Among 14 crystals that contain sodium, a crystal with a maximum zone-centre phonon frequency without LO shift of 2612.52 cm⁻¹ within 20.00 cm⁻¹ is sought. The maximum zone-centre phonon frequency without LO shift is obtained for one candidate after another from PET-MAD-S 1.6+D3(BJ) calculations in UPET.

For all candidates, the mean atomic mass is available in advance, as given in the following table.

| candidate | mean atomic mass (u) |
|---|---|
| Na4AgBr2F3 (Immm) | 41.66 |
| NaYF4 (R-3m) | 31.31 |
| NaScO2 (R-3m) | 24.99 |
| NaCoO2 (R-3m) | 28.48 |
| Na2MoSnO6 (R-3) | 35.66 |
| NaLiHfMoO6 (R3) | 40.04 |
| Na4SrSe2F2 (P4/mmm) | 41.72 |
| NaAsF4 (R-3m) | 28.98 |
| NaBiF4 (R-3m) | 51.33 |
| NaPF4 (R-3m) | 21.66 |
| NaCdF3 (cubic perovskite) | 38.48 |
| NaHS (P2_1/m) | 18.69 |
| CsNa2CuTe2 (P4mm) | 82.94 |
| K5NaS3 (P-62m) | 34.96 |

Earlier results for crystals that contain sodium show that those with a higher mean atomic mass mostly have a lower maximum zone-centre phonon frequency without LO shift. This guides the choice of the next candidate.

A first calculation, for Na2MoSnO6, gives 893.57 cm⁻¹. With the result too low, a candidate with a lower mean atomic mass is selected, namely NaHS at 18.69 u. It yields 2620.38 cm⁻¹. The search is therefore complete, with this crystal as the result after two runs.